At which pressure does the volume per atom of Al4InSb5 (R3m) come to 29.812 Å³, within 0.070 Å³? Calculations with r2SCAN+rVV10 in VASP are used to answer this. The available settings are limited to 0, 1, 2 and 3 GPa.

At 0 GPa, the first calculation gives 30.349 Å³. The next run uses 1 GPa and gives 29.824 Å³. It was chosen because the value so far is too high and pressure lowers the volume per atom. The result lies close enough to the target of 29.812 Å³, so no further run is needed.